The target is a mean nearest-neighbour distance of 2.370 Å for Si14GeSn (P-42m), with a tolerance of 0.001 Å. The setting varied is strain along [100] under uniaxial stress, and each point is calculated with PBEsol in VASP 6.6.1. No settings other than -4.5, -3, -1.5 and 0 % can be run.

At 0 %, the first calculation yields 2.375 Å.

The current value is too high. It is known that stretching a crystal usually moves its atoms apart. Accordingly, −1.5 % comes next and yields 2.370 Å.

With the result this close to 2.370 Å, within the tolerance, no further runs are needed. The search took two runs.